This search sought the strain along [100] under uniaxial stress giving W3MoTe4Se4 (Pm) a volume per atom of 23.36 Å³, within 0.03 Å³. All runs used rev-vdW-DF2 with VASP. Runs were possible only at -2.4, -1.2, 0, +1.2 and +2.4 %.

The search started at 0 %, which gave 23.20 Å³. The value so far was too low. Since stretching a crystal usually gives it more volume, the next run used +2.4 %, which gave 23.53 Å³. A straight line through the last two runs reached the target at about +1.2 %. The nearest available setting, +1.2 %, gave 23.36 Å³. This was within the tolerance, and the search for 23.36 Å³ ended after three runs.